## Matching a set mean nearest-neighbour distance for MgSc4ZnO8 (F-43m) by varying the strain along [001] under uniaxial stress

At which strain along [001] under uniaxial stress does the mean nearest-neighbour distance of MgSc4ZnO8 (F-43m) come to 2.047 Å, within 0.001 Å? Calculations with PBEsol, run in VASP, are used to find out. Results can only be obtained for -2.4, -1.2, 0, +1.2 and +2.4 %.

Starting at 0 %, the result is 2.044 Å. At this stage the result is too low. It is known that stretching a crystal usually moves its atoms apart, so the search moved to +1.2 %, which gave 2.047 Å. This lies within the tolerance, so the search ends here.